Finding the strain along [100] under uniaxial stress at which NbAl2Ni9 (P4/mmm) reaches a target uniaxial stress

To answer at which strain along [100] under uniaxial stress the uniaxial stress of NbAl2Ni9 (P4/mmm) reaches 1.4 GPa within 0.3 GPa, runs with PBEsol in VASP 6.6.1 are carried out. Within this work, runs are possible at -1.5, -0.75, +0.75 and +1.5 % and at no other settings.

At -0.75 %, the first run yields -1.3 GPa.

It is known that more stretching needs more tensile stress. With the present value too low, the next run therefore uses +0.75 %, which yields 1.4 GPa. Since this result is close enough to the target of 1.4 GPa, the search ends.